At which biaxial strain in the (0001) plane does the volume per atom of SiSn (P6_3mc) reach 26.281 Å³, within 0.030 Å³? Calculations with PBEsol in VASP answer this. The data set covers -1.5, -1, -0.5 and 0 % and no other settings.

At 0 %, the first run gives 26.907 Å³. Because stretching a crystal usually gives it more volume, a value that is too high calls for a move to −1 %. The run with −1 % gives 26.488 Å³. A linear estimate from the last two runs gives about −1.49 %. We run at the nearest setting, −1.5 %, and get 26.282 Å³. The result is within the tolerance, so no further run is needed.

Each run described above appears in the table below, in order.

```
strain (%)  volume per atom (Å³)
0                         26.907
−1                        26.488
−1.5                      26.282
```